We look for the pressure at which BaZrSeO2 (P4/mmm) has a minimum direct gap of 1.865 eV, within 0.007 eV. All runs use LDA in Quantum ESPRESSO. The crystal structures were relaxed beforehand with PBEsol. Runs are possible only at 0, 2.5, 5 and 10 GPa.

The first result, at 0 GPa, is 1.905 eV. Since the first run, at an extreme setting, came out too high, settings on only one side are left. Next: 5 GPa, giving 1.831 eV. A straight line through the last two results meets the target at about 2.7 GPa, so we run at the nearest available setting, 2.5 GPa, and get 1.868 eV. The run at 2.5 GPa gives 1.868 eV, which meets the target. The search ends after three runs.